# Which of the crystals of space group P-6m2 meets the maximum atomic spin moment target

Among 11 crystals of space group P-6m2, one with a maximum atomic spin moment of 2.61 μB, within 0.10 μB, is sought. Each candidate gets its own vdW-DF-cx calculation in SIESTA.

Earlier calculations give the mean nearest-neighbour distance of every candidate:

\begin{tabular}{lr}
\hline
candidate & mean nearest-neighbour distance (Å) \\
\hline
ReWTe4 & 2.731 \\
ZnCoO2 & 1.962 \\
VMoS4 & 2.384 \\
InCo2Sb & 2.510 \\
CoW6Mo & 2.715 \\
MnZnO2 & 2.057 \\
ZnFeO2 & 1.998 \\
ReMoTe4 & 2.729 \\
NbVMo2S8 & 2.415 \\
ReMoSe4 & 2.547 \\
Nb3MoS8 & 2.462 \\
\hline
\end{tabular}

Earlier results for crystals of space group P-6m2 show that those with a larger mean nearest-neighbour distance mostly have a smaller maximum atomic spin moment. This guides the choice. Nb3MoS8 is calculated first and gives 0.00 μB. That is below the target, so the next candidate should have a smaller mean nearest-neighbour distance: ZnCoO2, whose mean nearest-neighbour distance is 1.962 Å. It gives 2.59 μB. Close enough to 2.61 μB, so this crystal is the one looked for.